Matching a required formation energy among crystals of space group P4mm that contain cobalt

Calculations with PBEsol in SIESTA 5.4.2, made for one candidate at a time, are to find which of 12 crystals of space group P4mm that contain cobalt has a formation energy of −0.15 eV/atom, within 0.02 eV/atom.

For all candidates, the mean atomic mass is known beforehand. It is listed below.

```
candidate  mean atomic mass (u)
Fe2Co3Pd3                  76.0
Ti5Co11                    55.5
Co3Au3Ru2                 121.2
TiAlCoCu                   49.3
Co2NiPt                    92.9
AlFeCoNi                   50.1
Co3Ag3Sb2                  93.0
Fe2Co3Pt3                 109.2
Ta5Co11                    97.1
Al2CoAg                    55.2
Fe2Co3Ni3                  58.1
TiAlCoPt                   82.2
```

For crystals of space group P4mm that contain cobalt, previous results indicate that the formation energy is mostly higher where the mean atomic mass is higher. The search uses this to select candidates. The search starts with TiAlCoPt, which gives −0.72 eV/atom. The value falls short of the target, so the search moves to a higher mean atomic mass, taking Co3Au3Ru2 (121.2 u). Its result is 0.35 eV/atom. A straight line through the last two results puts the target at a mean atomic mass of about 103.0 u. Among the crystals left, Ta5Co11 comes nearest, with 97.1 u, and it gives −0.16 eV/atom. The value matches −0.15 eV/atom within the tolerance, so this is the crystal sought.